To find out at which pressure the mean nearest-neighbour distance of SrS (rock salt) equals 2.9893 Å to within 0.0030 Å, a series of r2SCAN calculations was run in GPAW 26.7.0. Only the settings 0, 1, 2, 3 and 4 GPa were available for the runs.

Starting at 0 GPa, the calculation returns 3.0223 Å. Physics gives a clear hint here: pressure usually brings the atoms closer together. With the value too high, the next setting to try was 2 GPa, and it produced 2.9874 Å. This meets the target of 2.9893 Å within the tolerance, which brought the search to an end.